Adjusting biaxial strain in the (001) plane to reach a target density of states near the Fermi level in Co2NiPt (C2/m)

The question is: what biaxial strain in the (001) plane brings the density of states near the Fermi level of Co2NiPt (C2/m) to 1.200 states/eV per atom, to within 0.007 states/eV per atom? The calculations use PBEsol in VASP 6.6.1. Only the following settings can be used in a run: 0, +1.2, +2.4 and +3.6 %.

At 0 %, the first run gives 1.060 states/eV per atom. The result of the first run, made at the edge of the range of settings, was below the target. This leaves settings on one side only. Of these, +1.2 % is run next, with the result 1.103 states/eV per atom. The linear estimate from the last two runs is about +3.9 %. At +3.6 %, the nearest available setting, the result is 1.204 states/eV per atom. This lies within the tolerance around the target, and the search is complete after three runs.